The pressure at which SrCu2O3 (Cmmm) reaches a chosen lattice parameter b

For SrCu2O3 (Cmmm), the aim was to find the pressure at which the lattice parameter b reaches 11.4048 Å, to within 0.0030 Å. The calculations were made with PBEsol in Quantum ESPRESSO 7.5. Only the settings 0, 1.5, 3 and 4.5 GPa can be run, and no values in between.

The starting point was 0 GPa, where the result was 11.4430 Å. With the result too high, I relied on the fact that pressure usually shortens the lattice parameters. That points towards 3 GPa, which gave 11.4106 Å. Since the last step helped but did not go far enough, I continued to 4.5 GPa, which gave 11.3954 Å. I was not able to find a setting that reaches the target. The results for 3 GPa and 4.5 GPa, which are adjacent among the available settings, bracket 11.4048 Å without either being within the tolerance. The closest result is that of 3 GPa, 11.4106 Å. On a straight line between the two, the target would be reached at about 3.6 GPa.